Finding the pressure that gives SrBi2O6 (P-31m) a set mean nearest-neighbour distance

VASP 6.6.1 calculations with MS-PBEl guide the search. The target is a mean nearest-neighbour distance of 2.154 Å for SrBi2O6 (P-31m), within 0.002 Å. We vary the pressure. Only a fixed set of settings is available: 0, 2.5, 5 and 7.5 GPa.

The search starts at 0 GPa, with a result of 2.191 Å. Here pressure usually brings the atoms closer together. Our result is too high, so 2.5 GPa is the sensible next step. It yields 2.176 Å.

Fit a straight line to the last two points. It predicts the target at about 6.2 GPa. At 5 GPa, the nearest setting, we obtain 2.164 Å. The linear estimate from the last two runs is about 7.1 GPa. The nearest setting we can use is 7.5 GPa. The result is 2.153 Å. This lies within the tolerance of the target, so the search ends.